**Finding the shear strain between [001] and [110] that gives InAs (zinc blende) a chosen mean nearest-neighbour distance**

For InAs (zinc blende), the question is at which shear strain between [001] and [110] the mean nearest-neighbour distance reaches 2.630 Å, within 0.001 Å. Calculations with PBEsol in VASP 6.6.1 answer it one run at a time. It helps to keep in mind that the calculations cover just 0, +2.25, +4.5 and +6.75 %, and nothing beyond these settings.

A first calculation at +4.5 % yields 2.621 Å. This falls short of the target. One result alone cannot tell us the direction to go, so we try +2.25 % next and get 2.630 Å. The target of 2.630 Å has now been reached closely enough, and the search finishes after two runs.